Search over the biaxial strain in the (001) plane for a specified maximum zone-centre phonon frequency without LO shift in ZrTaCo4Si4 (Cmmm)

Target: a maximum zone-centre phonon frequency without LO shift of 536.4 cm⁻¹ for ZrTaCo4Si4 (Cmmm), within 3.0 cm⁻¹. The setting varied is biaxial strain in the (001) plane, and each run is carried out with PBEsol in the unnamed code. The workflow supports runs at the following settings only: -1.6, -0.8, 0, +0.8 and +1.6 %.

Starting at 0 % gives a value of 552.1 cm⁻¹. The result exceeds the target. To establish the direction, a further run is made at -0.8 %, returning 566.5 cm⁻¹. A linear estimate from the last two results puts the target at roughly +0.87 %, so the next run is at +0.8 %. It gives 537.3 cm⁻¹. This lies within the tolerance, so the search ends.